# Screening crystals that contain oxygen for a given effective electron mass

Search over 9 crystals that contain oxygen for an effective electron mass of 1.0 mₑ, within 0.1 mₑ. Method: PBEsol. Program: SIESTA. One candidate per run. Before these calculations, all structures had been relaxed with r2SCAN.

Minimum direct gap for each candidate, from earlier calculations:

| candidate | minimum direct gap (eV) |
|---|---|
| K2TaSbO6 (P4/mmm) | 1.26 |
| Hf2SiSnO8 (Pmmm) | 1.81 |
| Mg4CdO5 (I-4m2) | 1.81 |
| Lu2YSc3O9 (P3m1) | 3.79 |
| NaTaO3 (Pnma) | 2.15 |
| Si3SnO8 (P3m1) | 3.25 |
| Mg2ZrHfO6 (P4/mmm) | 1.10 |
| KLaHf2O6 (P4/mmm) | 3.57 |
| KAlGeO4 (P31c) | 3.83 |

For crystals that contain oxygen, minimum direct gap and effective electron mass mostly rise together: a larger minimum direct gap, a larger effective electron mass. This guides which candidate comes next.

Run 1 is Lu2YSc3O9. Its effective electron mass comes out as 1.4 mₑ.

Above the target. A smaller minimum direct gap is needed, so Si3SnO8 comes next, with 3.25 eV. Its result is 1.0 mₑ.

Si3SnO8 gives 1.0 mₑ, which meets the target. Total: two runs.